The task is to determine the biaxial strain in the (001) plane that brings the volume per atom of VGa (Cmcm) to 13.714 Å³, allowing a deviation of 0.020 Å³. Each run is an r2SCAN+SOC calculation in the unnamed code. Consider only -1.5, -0.75, 0, +0.75 and +1.5 %, since runs at any other setting are not possible here.

We begin at +0.75 % and obtain 14.016 Å³. The value so far is too high. Since stretching a crystal usually gives it more volume, the next setting is -0.75 %. It gives 13.810 Å³. A linear estimate based on the last two runs gives about -1.45 %. At -1.5 %, the nearest available setting, the result is 13.703 Å³. The value is accepted. In total, three runs were made.